Screening films that contain hafnium for a chosen surface energy

Let us find, among 10 films that contain hafnium, one whose surface energy is 0.5 J/m² within 0.1 J/m². We calculate the candidates one by one with PBEsol in Quantum ESPRESSO 7.5.

We start from the mean nearest-neighbour distance of the candidates, which earlier calculations provide:

```
candidate,crystal structure,film,mean nearest-neighbour distance (Å)
HfNb2CN2(001),Immm,18.8 Å,2.167
Hf4C3N(11-20),R-3m,4.9 Å,2.229
SrHfB2C2(11-20),P-3m1,5.9 Å,1.953
HfMoO5(100),Pmn2_1,3.8 Å,1.853
HfTiSi2(010),Pmc2_1,10.2 Å,2.495
ZrHfTiN3(010),Imm2,4.4 Å,2.149
HfTiCrN3(110),I4mm,4.3 Å,2.029
HfN(11-20),NiAs type,9.4 Å,2.167
Sc2HfGeO7(010),Cm,8.8 Å,1.875
HfMoN2(11-20),P-6m2,5.4 Å,2.090
```

For films that contain hafnium, earlier results show the mean nearest-neighbour distance and the surface energy mostly rising together, so a larger mean nearest-neighbour distance suggests a higher surface energy. That guides our choice.

Starting with HfMoN2(11-20), we get 1.2 J/m². That's above the target. Next is SrHfB2C2(11-20), whose mean nearest-neighbour distance is smaller at 1.953 Å, and it gives 1.4 J/m². This time the rule of thumb failed: SrHfB2C2(11-20) took us further from the target. The mean nearest-neighbour distance alone does not decide the outcome. Since the result exceeds the target, the next candidate has a smaller mean nearest-neighbour distance. This is HfMoO5(100) (1.853 Å), which gives 0.4 J/m². The result is close enough, so the search can stop here with this crystal.